Target: a minimum direct gap of 1.77 eV, within 0.10 eV. The candidates are 10 crystals of four elements. Their minimum direct gap is calculated one by one with MS2 in GPAW. Before these calculations, the structures had been relaxed with r2SCAN. Each candidate's mean atomic mass is given in the following table.

| candidate | mean atomic mass (u) |
|---|---|
| CsPbIBr2 (Amm2) | 125.36 |
| CdSiSbAs (I2_12_12_1) | 84.29 |
| Sc2GaInSe6 (R3) | 74.83 |
| AlInBN3 (P3m1) | 32.44 |
| YInSi2O7 (C2) | 33.81 |
| Na2LiScCl6 (Fm-3m) | 31.06 |
| Sc2AlGaO6 (Cm) | 28.26 |
| InAgTeS (I2_12_12_1) | 95.59 |
| Sr2ZrPbO6 (Fm-3m) | 56.97 |
| MgCu2GeTe4 (I-42m) | 91.80 |

Earlier results cover crystals of four elements. In them, a smaller minimum direct gap usually accompanies a higher mean atomic mass. That trend guides which candidate comes next. A first calculation for Sc2AlGaO6 gives 3.15 eV. The result is above the target. So a crystal with a higher mean atomic mass comes next: Sr2ZrPbO6, at 56.97 u. It yields 3.14 eV. This lies above the target. The search moves to a higher mean atomic mass. The candidate is MgCu2GeTe4 (91.80 u), and it gives 0.33 eV. Drawn straight through the last two results, the line meets the target near 73.95 u in mean atomic mass. Sc2GaInSe6 comes nearest of the rest, at 74.83 u. The value is 1.27 eV. The search ends without a match. The results so far and the search rule put the wanted mean atomic mass between 56.97 u and 74.83 u. No untried candidate falls in that range. The closest result came from Sc2GaInSe6, at 1.27 eV. The search took four runs.